At what biaxial strain in the (0001) plane does the Fermi velocity of AuPd (R-3m) come to 5.017 ×10⁵ m/s, within 0.020 ×10⁵ m/s? Calculations with PBEsol in VASP 6.6.1 will settle this. It is worth stating the constraint explicitly: the only settings available for runs are 0, +0.75, +1.5 and +2.25 %.

The first calculation is done at +2.25 %. It gives 4.805 ×10⁵ m/s. The first run used a setting at one end of the available range, and its value came out too low. Only settings on one side remain, so the next run uses +1.5 %. It gives 4.908 ×10⁵ m/s. Treating the last two runs as lying on a straight line, the target falls at about +0.71 %. At +0.75 %, the nearest available setting, we find 5.029 ×10⁵ m/s. This result is within the tolerance, so the search is finished.